## Finding a target transverse speed of sound in crystals that contain sulfur

Among 11 crystals that contain sulfur, we look for a transverse speed of sound of 3.0 km/s within 0.1 km/s. Candidates are run one after another, with PBEsol in Quantum ESPRESSO 7.5. Earlier calculations give the volume per atom of each candidate. They are listed below.

| candidate | volume per atom (Å³) |
|---|---|
| MgZnSeS (R3m) | 22.38 |
| ZrSO (P2_13) | 15.25 |
| MgHgS2 (P3m1) | 23.98 |
| MgPbS2 (Pmmn) | 21.73 |
| SnS2 (Fd-3m) | 23.21 |
| Cs2HgS (Heusler) | 35.13 |
| CsInS2 (R-3m) | 26.14 |
| Zn2SeS (P3m1) | 20.71 |
| MgHgS2 (P-4m2) | 23.89 |
| SrS (rock salt) | 26.57 |
| Ca4S3O (Pm-3m) | 20.49 |

Among crystals that contain sulfur, volume per atom and transverse speed of sound mostly move in opposite directions: a larger volume per atom tends to mean a lower transverse speed of sound. This guides our choice.

The search begins with ZrSO. The result is 3.3 km/s.

Above target. Ca4S3O has a larger volume per atom, 20.49 Å³, and gives 4.1 km/s.

This breaks the rule of thumb: Ca4S3O lands further from the target. The volume per atom is only a rough guide. The search goes on. Since the result is too high, the next candidate has a larger volume per atom: SrS, at 26.57 Å³, giving 3.0 km/s.

The result meets the target of 3.0 km/s, so this is our crystal.